### Tuning the band gap of ZnGeO3 (R-3) through the biaxial strain in the (11-20) plane

The question addressed by these LDA calculations in Quantum ESPRESSO is at which biaxial strain in the (11-20) plane the band gap of ZnGeO3 (R-3) equals 2.495 eV, within a tolerance of 0.009 eV. The geometries of the crystals come from an earlier relaxation with r2SCAN. Runs can be performed at -2.25, -1.5, -0.75 and 0 %, and at no settings in between.

The search begins at 0 %, with a result of 2.423 eV. The opening run sat at one end of the available settings, and the value it produced was too low. The remaining candidates all lie on one side, so -1.5 % comes next. Its result is 2.522 eV. According to a straight line through the previous two runs, the target lies at about -1.09 %. At -0.75 %, the setting closest to this, the calculation gives 2.477 eV. Both neighbouring settings, -1.5 % and -0.75 %, miss the tolerance, although the target of 2.495 eV lies between their results. The search therefore reports -0.75 % as the closest, with 2.477 eV. Interpolating linearly between the two results gives an estimate of about -1.05 %.

The table below lists all runs described above, in the order in which they were made.

| strain (%) | band gap (eV) |
|---|---|
| 0 | 2.423 |
| -1.5 | 2.522 |
| -0.75 | 2.477 |